## The density of crystals of four elements and the search for a target value

The aim is to find, among 10 crystals of four elements, a crystal whose density is 5.858 g/cm³ within 0.200 g/cm³. Each candidate is calculated in turn with r2SCAN+D3(BJ) in VASP. Already available for each candidate is its mean atomic mass, as follows.

| candidate | mean atomic mass (u) |
|---|---|
| TaNb2ReS8 (P2/m) | 67.45 |
| ZrTaW2S8 (Pmm2) | 74.69 |
| Lu2Bi2AsCl (P3m1) | 146.38 |
| Zr4TeSe4S3 (Cm) | 75.38 |
| Li2MgZnF6 (P4/mmm) | 21.76 |
| H4C4NO (C2/c) | 8.21 |
| Hg2GeSnO5 (P3m1) | 74.72 |
| Li2MgCdF6 (P4/mmm) | 26.46 |
| Ga3SbTe4Se2 (Pm) | 99.93 |
| GaAuIN (R3m) | 101.90 |

The choice rests on earlier results for crystals of four elements, in which a higher mean atomic mass mostly comes with a higher density.

The first calculation, for Zr4TeSe4S3, gives 4.967 g/cm³. Too low, so the search moves to a higher mean atomic mass. Ga3SbTe4Se2, at 99.93 u, gives 5.880 g/cm³. This crystal is the one that was looked for, so the search ends here.